ZrAsBr (single layer): matching a target film height by varying the biaxial strain in its plane

We searched for the biaxial strain in its plane that gave ZrAsBr (single layer) a film height of 3.041 Å, within 0.008 Å. The calculations used PET-MAD-S 1.6 in UPET. We could run the calculations at 0, +1, +2 and +4 % and at no other settings.

At +2 %, the first run gave 3.123 Å. That was too high. One run did not show which way to go, so we tried +1 %. It gave 3.162 Å. Fitting a straight line to the last two points gave about +4.1 %. At +4 %, the nearest available setting, the value was 3.043 Å. The target was 3.041 Å, and this result fell within the tolerance. The search ended.

For reference, every run is listed below in the order it was made.

```
strain (%)  height (Å)
2                3.123
1                3.162
4                3.043
```